The thickness of a hydrogen-capped film with (111) faces at which C (diamond) reaches a chosen band gap

For C (diamond), the band gap is to be brought to 8.098 eV, within 0.040 eV, by choosing the thickness of a hydrogen-capped film with (111) faces. Calculations with non-SCC DFTB+LJ in DFTB+ 25.1 at different settings settle the question. Calculations are available only at 6.2, 10.3, 14.4 and 18.6 Å, so the answer has to be chosen from among these settings.

At 14.4 Å, the first run gives a value of 7.905 eV. This is too low, and with a single run it is not clear which way to go, so a second run is made at 10.3 Å. It gives 8.098 eV. That is close enough to the target, and the search is complete after two runs.